For Zr3Si3N8 (P-6), we look for the biaxial strain in the (0001) plane at which the strain normal to the plane equals 0.318 % to within 0.060 %. Each run uses PET-MAD-S 1.6 in UPET. The available runs cover -1.6, -0.8, +0.8 and +1.6 % and no other settings.

The search begins at +1.6 %, which gives -0.703 %.
The value so far is too low. Since a crystal that is stretched in a plane usually gets thinner across it, the next run moves to -0.8 %. It gives 0.294 %.
With this, the target is met and the search is complete.